Calculations with PBEsol in VASP 6.6.1 are used to find the strain along [100] under uniaxial stress at which the mean nearest-neighbour distance of Ti3TaSi4 (Pmmm) equals 2.5753 Å to within 0.0010 Å. Runs can only be made at the following settings: -3, -1.5, 0, +1.5 and +3 %.

The first run, at +1.5 %, gives 2.5943 Å. Status: the value is too high. It is known that stretching a crystal usually moves its atoms apart. Setting -1.5 % lies on the side this indicates, and its result is 2.5788 Å. The change was in the right direction but too small, so -3 % is run next and gives 2.5722 Å. The target of 2.5753 Å lies between the results for -3 % and -1.5 %, which are neighbouring settings, but neither result falls within tolerance. The closest is -3 %, at 2.5722 Å. Linear interpolation between the two reaches the target at about -2.3 %. The search ends without a matching setting.